The aim is to identify, among 14 crystals that contain titanium, one whose density of states near the Fermi level equals 1.04 states/eV per atom within 0.03 states/eV per atom. Each candidate is calculated separately in VASP using PBEsol.

Earlier calculations provide the mean nearest-neighbour distance for every candidate, as given in the following table.

| candidate | structure | mean nearest-neighbour distance (Å) |
|---|---|---|
| HfTiMo2N2 | Pm | 2.10 |
| TiCo | R-3m | 2.48 |
| TiTaNb2N4 | R-3m | 2.15 |
| Ti2Al3 | R-3m | 2.82 |
| TiNbB | P3m1 | 2.22 |
| Ti2CuAu | P4mm | 2.66 |
| ZrTiC | R3m | 2.17 |
| Hf2TiN2O | I4/mmm | 2.17 |
| TiTeO | P3m1 | 2.26 |
| TiCoSi | P-62m | 2.39 |
| ScTiSb2O6 | Pmm2 | 1.97 |
| TiVSi | half-Heusler | 2.57 |
| Ti3Bi | P6_3/mmc | 2.85 |
| TiTaNbRu3 | Amm2 | 2.63 |

The search is guided by earlier results for crystals that contain titanium: in these, a larger mean nearest-neighbour distance is mostly accompanied by a higher density of states near the Fermi level.

For the first candidate, ScTiSb2O6, the calculation yields 0.27 states/eV per atom. With the value too low, TiTaNbRu3 is chosen next for its larger mean nearest-neighbour distance of 2.63 Å. The calculation returns 0.76 states/eV per atom. Too low. The search turns to Ti3Bi, whose mean nearest-neighbour distance of 2.85 Å is larger, and finds 1.50 states/eV per atom. From the last two results, a linear estimate suggests a mean nearest-neighbour distance of about 2.71 Å. The nearest candidate still available is Ti2CuAu, with a mean nearest-neighbour distance of 2.66 Å. It returns 0.56 states/eV per atom. A straight line through the last two results puts the target at a mean nearest-neighbour distance of about 2.76 Å. Among the remaining candidates, Ti2Al3 comes nearest, with 2.82 Å, and it gives 1.02 states/eV per atom. This lies within the tolerance around the target of 1.04 states/eV per atom, so this crystal is the one sought. The search required five runs.